## Finding the biaxial strain in the (001) plane that gives Li2Ag3 (I4/mmm) a target density

For Li2Ag3 (I4/mmm), I want the biaxial strain in the (001) plane that puts the density at 7.150 g/cm³, within 0.010 g/cm³. The runs use PBEsol in VASP 6.6.1. The available settings are 0, +0.8, +1.6 and +2.4 %, and I have no runs between them.

I start at 0 %, which gives 7.282 g/cm³. So far the result is too high, and stretching a crystal usually lowers its density. I therefore tried +0.8 % next and got 7.226 g/cm³. A linear estimate gives about +1.89 %. The nearest setting to that is +1.6 %, where the result is 7.171 g/cm³. That moved in the right direction but fell short, so the next run is at +2.4 %, further on, with 7.116 g/cm³. None of the available settings gives a result within the tolerance. The target of 7.150 g/cm³ sits between the values for +1.6 % and +2.4 %, which are neighbours. Of the two, +1.6 % is closer, at 7.171 g/cm³. Drawing a straight line between them, I estimate the target at about +1.91 %.